**Screening of crystals that contain gallium by band gap**

Which of 9 crystals that contain gallium has a band gap of 1.2 eV, within 0.1 eV? The band gap is calculated for one candidate at a time, with HSEsol in VASP. The crystal structures had been relaxed with PBEsol before these calculations.

The candidates are listed below together with their known mean atomic mass.

| candidate | structure | mean atomic mass (u) |
|---|---|---|
| ScGaInN3 | Pm | 45.3 |
| GaIn2Sb2As | P3m1 | 103.0 |
| AlGaInAs3 | Imm2 | 72.7 |
| Al3Ga4P7 | R3m | 41.2 |
| MnGa2O4 | spinel | 36.9 |
| GaIn3As4 | P-4m2 | 89.2 |
| GaInP2 | R3m | 61.6 |
| GaInSb2 | P3m1 | 107.0 |
| GaSbN2 | P3m1 | 54.9 |

In the earlier results for crystals that contain gallium, the band gap was mostly smaller for crystals whose mean atomic mass is higher. This trend guided the order in which candidates were examined. The calculation for the first candidate, GaInSb2, yields 0.0 eV. A crystal with a lower mean atomic mass is required, as the last value is too low. AlGaInAs3, whose mean atomic mass is 72.7 u, yields 1.2 eV. The target of 1.2 eV is matched within the tolerance by this crystal, and the search was closed after two runs.